At which share of Sn replaced by Ge does the volume per atom of ScAuSn (half-Heusler) come to 21.3 Å³, to within 0.1 Å³? We answer this question with PET-OMat-S calculations in UPET. Only the settings 0, 25, 50, 75 and 100 % may be used for runs. Intermediate values are not accessible.

The first run, at 50 %, gives 21.9 Å³. Because the value is too high and its dependence on the setting is not yet known, a second run follows at 100 %. It gives 20.7 Å³.

A linear estimate from the last two results places the target near 75 %. We therefore run at 75 %, the nearest setting available, and obtain 21.3 Å³. This lies within the tolerance of the target, and the search ends here after three runs.

The table that follows records each of the preceding runs, listed in the order in which they were carried out.

```
share replaced (%),volume per atom (Å³)
50,21.9
100,20.7
75,21.3
```